Finding a target band gap in crystals that contain yttrium

We search 11 crystals that contain yttrium for one with a band gap of 1.531 eV, within 0.200 eV. Each candidate is calculated separately with optB88-vdW in SIESTA 5.4.2. For each candidate, the volume per atom is known from earlier calculations:

```
candidate  structure  volume per atom (Å³)
YRh2ReSi2       Cmmm                  16.6
Y2Mg3Ag5        Amm2                  22.1
LaYO3          P-3m1                  15.1
YTaIBr7           P1                  33.1
Y3C2Br         P-3m1                  19.6
Y3AlN4            Cm                  15.9
YScIr4         F-43m                  17.5
YAlO3            R32                  11.7
YTaBr7F           P1                  30.7
Y2Si2O7         C2/m                  13.2
YInSi2O7          C2                  12.8
```

For crystals that contain yttrium, those with a larger volume per atom mostly have a smaller band gap. We use this to choose the next candidate.

We calculate YTaIBr7 first and get 1.073 eV. Since the result is too low, the next candidate has a smaller volume per atom: YTaBr7F, at 30.7 Å³, giving 1.431 eV. The result meets the target of 1.531 eV, so this is our crystal.